## Screening crystals that contain tantalum by effective electron mass

Target: effective electron mass of 1.84 mₑ ± 0.06 mₑ among 12 crystals that contain tantalum. Candidates are calculated one by one with PBEsol in GPAW. Known band gaps of the candidates, from earlier calculations:

| candidate | band gap (eV) |
|---|---|
| BaSrTa2N2O4 (I-42m) | 0.40 |
| Lu2TaNbO8 (P2) | 3.52 |
| LaTaGe2O8 (I-4m2) | 2.89 |
| TaCu3S4 (I-42m) | 0.50 |
| Ta3N5 (Cmcm) | 1.12 |
| K3TaNb2O9 (Cm) | 1.99 |
| Sr2ScTaO6 (Fm-3m) | 3.13 |
| SrTaSbO6 (F-43m) | 2.92 |
| TaNbVSbO10 (Pm) | 1.23 |
| Ba2TaBiO6 (C2/m) | 2.33 |
| YTaSi2O8 (I-4m2) | 3.44 |
| Na2TaNbO6 (Pmm2) | 2.15 |

Among crystals that contain tantalum, a larger band gap has mostly gone with a larger effective electron mass in earlier results. The search uses this to pick candidates.

1. The first candidate is LaTaGe2O8. Its effective electron mass comes out as 0.42 mₑ.
2. To bring the value up, Lu2TaNbO8 is chosen for its larger band gap (3.52 eV). Result: 3.96 mₑ.
3. From the last two results on a straight line, the target lies at about 3.14 eV in band gap. The run on Sr2ScTaO6 (3.13 eV) gives 0.54 mₑ.
4. Drawing a straight line through the last two results gives about 3.28 eV for the band gap. Of those left, YTaSi2O8 (3.44 eV) is nearest: 1.85 mₑ.

This crystal matches the target within the tolerance, which ends the search after four runs.